# Determination of the pressure yielding a specified longitudinal speed of sound for TiAl3 (I4/mmm)

The question is at which pressure the longitudinal speed of sound of TiAl3 (I4/mmm) comes to 8.34 km/s, within 0.03 km/s. It was answered by calculations with PET-OMAD-S using UPET 0.3.1. No settings other than 0, 1.5, 3 and 6 GPa can be used in the calculations.

At 0 GPa, the first calculation yielded 7.83 km/s. With the first run placed at the end of the range and its value found to be too low, the settings on one side were excluded. The calculation at 3 GPa followed and gave 8.14 km/s.

A linear estimate from the last two runs places the target near 4.9 GPa. The run was made at 6 GPa, the closest setting available, and gave 8.33 km/s. This lies within the tolerance, and the search was ended after three runs.

A complete list of the runs, arranged in order of execution, is given in the following table.

\begin{tabular}{lr}
\hline
pressure (GPa) & longitudinal speed of sound (km/s) \\
\hline
0 & 7.83 \\
3 & 8.14 \\
6 & 8.33 \\
\hline
\end{tabular}